# Selection of crystals that contain selenium by maximum zone-centre phonon frequency without LO shift

Which of 12 crystals that contain selenium has a maximum zone-centre phonon frequency without LO shift of 173.60 cm⁻¹, within a tolerance of 10.00 cm⁻¹? To answer this, the maximum zone-centre phonon frequency without LO shift is computed for each candidate in turn with PBE in VASP.

Each candidate's mean atomic mass has been determined previously and is shown below.

| candidate | structure | mean atomic mass (u) |
|---|---|---|
| NaCrSe2 | R-3m | 58.2 |
| Pb5Se4S | Immm | 138.4 |
| Zn2Cd2TeSe3 | Fmm2 | 90.0 |
| BeCdTeSe | P3m1 | 82.0 |
| LiSbSe2 | Cm | 71.7 |
| Zn3Cd2Te3Se2 | R3m | 96.2 |
| LaSbSe2O | P4/nmm | 86.9 |
| LaPd3Se4 | Pm-3n | 96.8 |
| Al2SeS | Pmn2_1 | 41.2 |
| Hg2SeS | P-4m2 | 128.1 |
| CdHgTeSe | Pmm2 | 129.9 |
| Ag8SeS3 | Pm-3m | 86.5 |

For crystals that contain selenium, the maximum zone-centre phonon frequency without LO shift has been found in most cases to decrease as the mean atomic mass increases, which informs the selection of the next candidate. Starting with LiSbSe2, the calculated maximum zone-centre phonon frequency without LO shift amounts to 219.36 cm⁻¹. As the result is too high, BeCdTeSe is chosen next, its mean atomic mass of 82.0 u being higher. It produces 486.66 cm⁻¹. The calculation for BeCdTeSe departs from the target rather than approaching it. This indicates that other factors besides the mean atomic mass play a part. The search goes on. Since the value exceeds the target, the search turns to a crystal with a higher mean atomic mass, namely Pb5Se4S (138.4 u). The result is 179.76 cm⁻¹. The value lies within the tolerance of the target, and the crystal sought has been identified after three runs.